An elastic constant C33 of 214 GPa, to within 4 GPa, is sought among 12 crystals of space group P-3m1 that contain palladium. Each candidate in turn is calculated with EAM in LAMMPS.

Previous calculations give the mean nearest-neighbour distance for each of the candidates. These values are set out in the table that follows.

| candidate | mean nearest-neighbour distance (Å) |
|---|---|
| Ni5Pd | 2.509 |
| NiPd | 2.566 |
| FeNi4Pd | 2.510 |
| Co3Pd2 | 2.546 |
| Ni3Pd | 2.529 |
| Fe5Pd | 2.563 |
| Fe3Pd | 2.587 |
| Fe3Co2Pd | 2.466 |
| Ni2Pd | 2.528 |
| Co5Pd | 2.507 |
| FePd | 2.599 |
| CoCuPd | 2.587 |

In earlier results for crystals of space group P-3m1 that contain palladium, a lower elastic constant C33 was mostly found where the mean nearest-neighbour distance was larger. This relation, limited to crystals of space group P-3m1 that contain palladium, is used to select candidates.

First, CoCuPd is calculated, giving an elastic constant C33 of 253 GPa.

Too high, so the search moves to a larger mean nearest-neighbour distance. FePd, at 2.599 Å, yields 216 GPa.

This is the crystal sought, as its value is close enough to 214 GPa.